The target was an electron affinity of 4.271 eV, within 0.060 eV, among 9 films that contain germanium. Calculations used PBEsol in GPAW 26.7.0, one candidate at a time. The mean nearest-neighbour distance of each candidate was known from earlier calculations and is listed below.

\begin{tabular}{lrrr}
\hline
candidate & crystal structure & film & mean nearest-neighbour distance (Å) \\
\hline
Si4GeC(100) & Imm2 & 3.6 Å & 2.06 \\
GeSnSeS(11-20) & R3m & 8.0 Å & 2.53 \\
TiGe2O6(001) & C2/c & 7.9 Å & 1.77 \\
Ge2SiN4(010) & P2\_1/m & 4.5 Å & 1.75 \\
GeSn2C(11-20) & R3m & 3.9 Å & 2.21 \\
ZrSiGe2O8(010) & Cmmm & 9.6 Å & 1.83 \\
Na3AlGeSe(010) & Ima2 & 13.8 Å & 2.75 \\
Ge2TeS(010) & Cm & 13.9 Å & 2.54 \\
PtGeO3(010) & Cc & 11.7 Å & 1.89 \\
\hline
\end{tabular}

The choice of candidates followed a trend seen in earlier results for films that contain germanium: where the mean nearest-neighbour distance was larger, the electron affinity was mostly smaller.

The search began with PtGeO3(010), which gave 5.458 eV. Too high. A larger mean nearest-neighbour distance was sought, and GeSn2C(11-20), at 2.21 Å, gave 4.085 eV. A linear estimate from the last two results placed the target near a mean nearest-neighbour distance of 2.17 Å. The closest candidate left was Si4GeC(100), at 2.06 Å, which gave 4.175 eV. The search ended without a match. Based on the results so far and the rule that guided the search, the wanted crystal was expected to have a mean nearest-neighbour distance between 1.89 Å and 2.06 Å, but no untried candidate fell in that range. The closest result was that of Si4GeC(100), at 4.175 eV.